The question addressed here is which of 12 crystals that contain tungsten has a formation energy of -0.989 eV/atom, within 0.030 eV/atom. The formation energy is calculated with SevenNet-0 in SevenNet 0.13.0, one candidate at a time. The following table lists the volume per atom of the candidates, taken from earlier calculations.

```
candidate         volume per atom (Å³)
HfWN2 (P-3m1)                    10.66
W3Si5Ge (Fmm2)                   13.98
TiCr2WC2 (P4mm)                  10.90
TaWN2 (P-6)                      11.04
W2MoSiGe5 (C2)                   15.13
HfW2MoN2 (P4mm)                  12.65
TiWN2 (P-3m1)                     9.97
W2Mo (CdI2 type)                 16.14
Nb2W3 (C2/m)                     16.94
TaWMoSi6 (Cm)                    14.05
HfWSi2 (Pmc2_1)                  15.69
WSiC2 (Pmc2_1)                   10.92
```

The choice is guided by earlier results for crystals that contain tungsten, in which those with a larger volume per atom mostly also have a higher formation energy.

Starting with TaWMoSi6, the calculation gives a formation energy of -0.460 eV/atom. Since the value is too high, a candidate with a smaller volume per atom follows, namely TiWN2 with 9.97 Å³. The calculation gives -0.996 eV/atom. This crystal is the one looked for, and no further candidates need to be examined.